Which of 10 films that contain tellurium has an electron affinity of 3.743 eV, to within 0.040 eV? The electron affinity is obtained candidate by candidate from LDA calculations in SIESTA. Before these calculations, the structures had been relaxed using PBEsol. Values of band gap for the candidates, obtained in earlier calculations, are collected in the table below.

```
candidate           crystal structure                     film  band gap (eV)
RbHfAgTe3(010)                 P2_1/m                    4.2 Å          1.340
PdPtTe2(11-20)                    R3m                    4.0 Å          0.276
AuGe2SbTe5(11-20)                P3m1                    4.2 Å          0.379
Ge2TeS(010)                        Cm                    9.9 Å          0.569
ZnTe(10-10)                    P6_3mc                    7.4 Å          1.528
MnZnCdTe3(010)                   Imm2                    4.4 Å          0.541
Zn3Hg2Te5(100)                  I-4m2                    4.4 Å          1.884
Hg4TeSeS2(010)                     Cm                    4.3 Å          1.629
MgZn2Te3(100)                       –  11 Å, Te at the surface          2.078
Zn4HgTe2Se3(11-20)                R3m                    4.2 Å          2.430
```

Among films that contain tellurium, a larger band gap has in earlier results mostly gone together with a smaller electron affinity, and the selection follows this relation.

The search begins with AuGe2SbTe5(11-20), whose electron affinity comes out as 4.166 eV.

As the result exceeds the target, the next candidate has a larger band gap. This is RbHfAgTe3(010), at 1.340 eV, which gives 3.981 eV.

Since the result is too high, ZnTe(10-10) is chosen next for its larger band gap (1.528 eV). Its calculation yields 3.878 eV.

A straight line through the last two results places the target at a band gap of about 1.774 eV. Of the remaining candidates, Zn3Hg2Te5(100) comes closest (1.884 eV) and gives 3.292 eV.

Joining the two latest results by a straight line gives a band gap of roughly 1.610 eV for the target. Among those left, Hg4TeSeS2(010) (1.629 eV) is nearest, and its result is 3.836 eV.

The search ended without a match. The results so far and the rule that guided the search place the wanted crystal at a band gap between 1.629 eV and 1.884 eV, but none of the untried candidates lies in that range. The closest result was that of Hg4TeSeS2(010), at 3.836 eV.